# Setting the minimum direct gap of HgAsI2N (Amm2) by varying the pressure

For HgAsI2N (Amm2), the pressure giving a minimum direct gap of 1.9 eV (within 0.1 eV) is determined by a series of HSE06@PBE runs in GPAW. All calculations were performed on structures relaxed with rev-vdW-DF2. No settings other than 0, 1.5, 3 and 6 GPa were considered in the runs.

Starting at 0 GPa, a value of 2.2 eV is obtained. A value that is too high was obtained in the first run, which used the extreme setting. Only one side is therefore left, and 3 GPa is run next, giving 1.9 eV. This result lies within the tolerance, so no further runs are made.